### Searching crystals of space group R3m for a chosen volume per atom

Our task is to find a crystal. It should have a volume per atom of 15.546 Å³, within 0.700 Å³. The candidates are 8 crystals of space group R3m, and we calculate them one by one with rev-vdW-DF2 in Quantum ESPRESSO 7.5. We already know the mean atomic mass of each candidate. They are shown in the table below.

| candidate | mean atomic mass (u) |
|---|---|
| SnPbAsP | 108.0 |
| BAsN2 | 28.4 |
| Ge2BiSbTe5 | 123.8 |
| GeSb2S4 | 63.5 |
| SnS | 75.4 |
| Ge2BiSbSe5 | 96.8 |
| GeSnBi2Te5 | 138.6 |
| Ge2BiSbS5 | 70.7 |

Here is a useful pattern from earlier results. Among crystals of space group R3m, the volume per atom is mostly larger when the mean atomic mass is higher. This guides the search. We start with Ge2BiSbS5. The calculation gives 23.445 Å³. The target is lower than this. We move to a crystal with a lower mean atomic mass. That is BAsN2, at 28.4 u. The result is 12.270 Å³. This result is too low. So we pick a crystal with a higher mean atomic mass. We choose GeSb2S4, whose mean atomic mass is 63.5 u. It gives 23.303 Å³. After three runs, the search has not found the crystal it was looking for. The search rule and the results so far both point to a mean atomic mass between 28.4 u and 63.5 u. We checked the remaining candidates against this range. None of them falls inside it. For comparison, the closest result was 12.270 Å³, for BAsN2.